We want to find the biaxial strain in the (110) plane at which NaCuSe (P4/nmm) has a density of 4.728 g/cm³, within 0.006 g/cm³. The runs are done with PBE in GPAW 26.7.0. Keep in mind that calculations are available only at 0, +0.8, +1.6 and +2.4 %, so the answer has to be one of these settings.

The first run, at +2.4 %, gives 4.611 g/cm³. So far the result is too low. Recall that stretching a crystal usually lowers its density. Following that, we try +0.8 % next and obtain 4.690 g/cm³.

Drawing a straight line through the last two results, we expect the target at about +0.03 %. The nearest setting we can use is 0 %, and it gives 4.727 g/cm³. The result lies within the tolerance, and we are done.